### Biaxial strain in the (100) plane as a means of setting the density of Fe3Ni2 (P4/mmm)

The aim is to find the biaxial strain in the (100) plane that brings the density of Fe3Ni2 (P4/mmm) to 8.102 g/cm³ with a tolerance of 0.010 g/cm³. Calculations are carried out at the EAM level in LAMMPS. The search is restricted to the discrete settings -0.75, 0, +0.75 and +1.5 %.

A first run is performed at 0 % and gives 8.277 g/cm³. The result to date is too high. It is established that stretching a crystal usually lowers its density, so the search continues with +1.5 %, for which a value of 8.103 g/cm³ is obtained. Agreement with 8.102 g/cm³ is thus achieved within the tolerance, concluding the search after two runs.